## Finding the pressure that gives TiNiSi (Pnma) a chosen lattice parameter c

For TiNiSi (Pnma), we look for the pressure at which the lattice parameter c comes to 6.9388 Å, within 0.0050 Å. Each run is a calculation with PBEsol in SIESTA. Calculations are available only at the following settings: 0, 3, 6 and 9 GPa.

A first run at 9 GPa yields 6.8827 Å. The value so far is too low. Since pressure usually shortens the lattice parameters, the next setting should lie on the side this indicates, so we try 3 GPa. It gives 6.9416 Å. That is close enough to 6.9388 Å, and the search stops after two runs. By interpolation between the runs, we can estimate that exactly 6.9388 Å is reached at about 3.29 GPa.